Here is how I searched 11 crystals of four elements for a maximum zone-centre phonon frequency without LO shift of 636.8 cm⁻¹, to within 20.0 cm⁻¹. Each candidate was calculated separately with PET-MAD-S 1.6 in UPET 0.3.1.

For guidance I used the known mean atomic mass of each candidate, given in this table.

| candidate | structure | mean atomic mass (u) |
|---|---|---|
| HfTaNb2Si4 | Pmm2 | 82 |
| SnBi2Te2S2 | I-4m2 | 122 |
| AlGa2In3P6 | Cm | 58 |
| CdAu2SiSe4 | I-4 | 106 |
| CuGeAsTe | R3m | 85 |
| TiNbAlC | P6_3mc | 45 |
| Ba2GePbF12 | C2/m | 49 |
| VInPb2O6 | P4/mmm | 68 |
| Ba2Cu2AsP | P-6m2 | 85 |
| Zn5CdTe5S | P3m1 | 92 |
| Ba4Bi2PN | Amm2 | 127 |

Among crystals of four elements, a higher mean atomic mass has mostly gone with a lower maximum zone-centre phonon frequency without LO shift in earlier results. I let that steer which candidate to try. The first candidate was AlGa2In3P6. Its maximum zone-centre phonon frequency without LO shift is 417.5 cm⁻¹. As the last result was too low, the search moved to a lower mean atomic mass and took TiNbAlC (45 u), giving 651.0 cm⁻¹. That makes this the crystal I was after, matching 636.8 cm⁻¹ closely enough.